This section looks for the biaxial strain in the (0001) plane at which the strain normal to the plane of SiGe7 (P3m1) comes to -0.44 % (to within 0.05 %). The calculations use MACE-MPA-0 in MACE. The choice of settings is limited to -1, -0.5, +0.5 and +1 %, and no further values can be calculated.

Starting at +0.5 %, we obtain -0.22 %. The value so far is too high. Since a crystal that is stretched in a plane usually gets thinner across it, the next setting to try is +1 %, which gives -0.44 %. The result falls within the tolerance, so no further runs are needed. In all, two runs were made.